The question is which of 9 crystals that contain zinc has a volume per atom of 22.672 Å³, to within 0.200 Å³. Candidates are calculated one after the other with PBE0 in the unnamed plane-wave code. For each candidate the mean atomic mass is known in advance, as listed below.

```
candidate   structure  mean atomic mass (u)
ZnGeP2          I-42d                  50.0
ZnGeAs2         I-42d                  72.0
ZnCdSi2As4        I-4                  66.7
ZnSe         wurtzite                  72.2
ZnO               R3m                  40.7
Zn2GePbP4         I-4                  66.8
ZnHgSe2            Cm                 106.0
ZnGeSb2         I-42d                  95.4
ZnPbP2          I-42d                  83.6
```

Earlier results for crystals that contain zinc show that a higher mean atomic mass mostly goes with a larger volume per atom. This trend guides the choice of candidates. The search starts with ZnGeSb2, which gives 28.556 Å³. The value exceeds the target, so the search moves to a lower mean atomic mass. The next candidate, Zn2GePbP4, has 66.8 u. It yields 21.922 Å³. A linear estimate based on the two most recent results suggests a mean atomic mass of about 70.0 u. The nearest remaining crystal is ZnGeAs2, whose mean atomic mass is 72.0 u. It gives 22.713 Å³. This is the crystal that was looked for. No further candidate needs to be examined.